# Search over strain along [0001] under uniaxial stress for a target density in Zn4Hg4SeS7 (P3m1)

At which strain along [0001] under uniaxial stress does Zn4Hg4SeS7 (P3m1) reach a density of 6.286 g/cm³, to within 0.004 g/cm³? This is settled by Stillinger-Weber calculations run in LAMMPS. We can run at -4.5, -3, -1.5 and 0 %, with nothing in between.

Run 1, at 0 %, comes out at 6.228 g/cm³. Result too low at this point. It is known that stretching a crystal usually lowers its density. Following that, -3 % was tried and gave 6.289 g/cm³. That is within tolerance, so the search stops here.